For Li2CdSnS4 (Pmn2_1) we set out to find the biaxial strain in the (010) plane at which its minimum direct gap reaches 2.36 eV, within 0.02 eV, by calculation with r2SCAN in GPAW 26.7.0. The set of settings we were able to run comprises -1.5, 0, +1.5 and +3 % and nothing else.

At 0 %, the first calculation returned 2.47 eV.

Since the value was above the target and one run alone gave no indication of direction, we tried +1.5 % next and obtained 2.35 eV.

The result matches the target of 2.36 eV within the tolerance, and with two runs made the search was finished.